**A target density of states near the Fermi level among crystals of space group P-62m**

Which of 11 crystals of space group P-62m has a density of states near the Fermi level of 0.93 states/eV per atom, within 0.04 states/eV per atom? The density of states near the Fermi level is calculated for one candidate at a time, with LDA in FLEUR MaX-R8.1. All structures were first relaxed with PBEsol. The values were then calculated on these structures. The table lists the candidates with their known mean atomic mass.

```
candidate    mean atomic mass (u)
Pd2Si                          80
TaN                            97
LaPdSn                        121
Sc6CoTe2                       65
Sc6RhTe2                       70
Sc6NiTe2                       65
Zr3Al3PdIr2                    94
GaFe6Ge2                       61
TaMo2N3                        69
Pt2Si                         139
CoSiGe                         53
```

Earlier results for crystals of space group P-62m show that those with a higher mean atomic mass mostly have a lower density of states near the Fermi level. This trend guided the choice of candidates.

First, Sc6CoTe2 is tried. It gives a density of states near the Fermi level of 1.26 states/eV per atom. This lies above the target. A higher mean atomic mass is needed. Pd2Si has 80 u and gives 0.20 states/eV per atom. From the last two results, a linear estimate gives a mean atomic mass of about 70 u. The next candidate is Sc6RhTe2, with 70 u. It gives 1.14 states/eV per atom. Of the values computed in three runs, the one for Sc6RhTe2 (1.14 states/eV per atom) came closest. By those results and the search rule, the wanted crystal should have a mean atomic mass between 70 u and 80 u. No untried candidate falls there, so the search ends without a result.